For SiC (zinc blende), find the strain along [110] under uniaxial stress that gives a minimum direct gap of 4.45 eV, to within 0.02 eV. You compute each setting with PBEsol in GPAW. Only the settings 0, +1.2, +2.4 and +3.6 % are available for runs.

At +3.6 %, the first calculation yields 4.12 eV.

The first value is too low, and the setting behind it already lies at the edge of the range. The remaining candidates all lie on one side, and +2.4 % comes next. It yields 4.23 eV.

From a linear estimate, the target lies at about 0.0 %. You run the nearest setting, 0 %, which gives 4.44 eV.

The value is within the tolerance, and the search ends after three runs.

The table below lists every run described above, in the order in which they were made.

```
strain (%)	minimum direct gap (eV)
3.6	4.12
2.4	4.23
0	4.44
```